# Setting the volume per atom of GeC (wurtzite) by varying the pressure

The target is a volume per atom of 11.697 Å³ for GeC (wurtzite), with a tolerance of 0.010 Å³. The setting to be varied is the pressure. All runs use PET-OMAD-S in UPET 0.3.1. Only the settings 0, 1.5, 3 and 4.5 GPa can be computed. Values between them are not available.

The first setting is 0 GPa. It gives 11.894 Å³. So far the result is too high. It is known that pressure lowers the volume per atom. The search therefore moves to 3 GPa. The value there is 11.699 Å³. The target of 11.697 Å³ is thus met. The search required two runs.